## Locating a required band gap among crystals that contain gallium

Calculations with WC in GPAW are used to find which of 11 crystals that contain gallium has a band gap of 3.3 eV to within 0.1 eV, treating one candidate at a time. Structural relaxation had been performed separately, with PBE, before the values reported here were computed. The candidates are listed below together with their mean atomic mass, which is known in advance.

| candidate | mean atomic mass (u) |
|---|---|
| GaBSbAs (Pmm2) | 69.3 |
| Al2GaInS6 (R3) | 43.1 |
| GaAl3N4 (Pm) | 25.8 |
| Al3Ga3SbAs5 (P3m1) | 65.5 |
| Ga4P3N (P-43m) | 48.2 |
| Ga6AsP5 (P3m1) | 54.0 |
| GaIn2SbAs2 (P-3m1) | 95.2 |
| GaTlTeSe (Ima2) | 120.2 |
| Al2GaP3 (Cmc2_1) | 36.1 |
| GaHgO2 (Cmmm) | 75.6 |
| Y5GaN6 (P3m1) | 49.9 |

In earlier results for crystals that contain gallium, the mean atomic masses and band gaps mostly move in opposite directions: a higher mean atomic mass goes with a smaller band gap. The search draws on this.

The first candidate is Al2GaInS6, with a calculated band gap of 1.3 eV.

As the value is too low, a candidate with a lower mean atomic mass is selected, namely GaAl3N4, with 25.8 u. Its result is 3.3 eV.

This satisfies the tolerance, so the crystal is the one sought. The search required two runs in total.